A search was made for the biaxial strain in the (010) plane at which the density of Si2GeSnO8 (Pm) equals 5.577 g/cm³ to within 0.010 g/cm³, using PBE as implemented in GPAW. Calculations are available only at -2, -1, 0, +1 and +2 %, so the search is confined to these settings.

The search begins at 0 %, where the value is 5.433 g/cm³.

It is known that stretching a crystal usually lowers its density. As the result so far was too low, the search continued with −2 %, yielding 5.581 g/cm³.

That result falls within the tolerance, which brought the search to an end.